Searching crystals that contain silicon for a set volume per atom

The task was to find, among 10 crystals that contain silicon, one whose volume per atom was 14.6 Å³ within 0.4 Å³. Candidates were calculated one at a time with PBE in VASP. The known mean atomic mass of all candidates is given below.

| candidate | structure | mean atomic mass (u) |
|---|---|---|
| PtSi3Ge2 | Cmmm | 70.8 |
| Nd3Si2I | P-62m | 102.6 |
| HfWSi3 | P-4m2 | 89.3 |
| PrBe3Si | P1 | 39.2 |
| Si2S | P6_3/mmc | 29.4 |
| Si3Bi2Te2 | R-3m | 108.2 |
| NbSi3 | Cu3Au type | 44.3 |
| Al2Si | I4/mmm | 27.3 |
| ScSi6 | Im-3m | 30.5 |
| SiS4 | Pm-3m | 31.3 |

We relied on a trend seen earlier for crystals that contain silicon, where those with a higher mean atomic mass mostly also had a larger volume per atom. First, Si3Bi2Te2 was calculated and gave 25.3 Å³. The result was above the target, so PtSi3Ge2 came next, at a lower mean atomic mass of 70.8 u. It gave 20.4 Å³. Since the result was too high, we chose NbSi3, with a lower mean atomic mass of 44.3 u. It gave 14.7 Å³. That matched the target of 14.6 Å³, so the search stopped after three runs.